## Mean nearest-neighbour distance screening across crystals of four elements

This section searches 11 crystals of four elements for one with a mean nearest-neighbour distance of 2.9626 Å to within 0.0400 Å, calculating the mean nearest-neighbour distance of each candidate in turn with MACE-MPA-0 in MACE. Candidates and their known mean atomic mass:

```
candidate    structure  mean atomic mass (u)
Hf2WMoSi8         C222                 71.79
Sr4Bi3Sb4P        I4mm                124.62
Sc2GeTe2Se2      I-4m2                 82.24
Sr2ScNbO6         I4/m                 40.91
Mg2SiSnO6           Cc                 29.14
ZrHfSn2O8          I-4                 52.93
HfTiV2O8            Cm                 38.02
NaLi2TlTe3      P4/mmm                 89.15
AlGa2BN4            Pm                 29.16
AlB3Sb2As2          Pm                 56.60
MnFeCo3Pd3        P4mm                 75.86
```

Trend for crystals of four elements from earlier results: higher mean atomic mass, mostly larger mean nearest-neighbour distance. The search follows this trend. First, AlB3Sb2As2 is calculated, giving 2.2234 Å. Below target, so the next choice is NaLi2TlTe3, with a higher mean atomic mass of 89.15 u. It yields 2.9861 Å. With a deviation from 2.9626 Å inside the tolerance, this crystal is the one sought.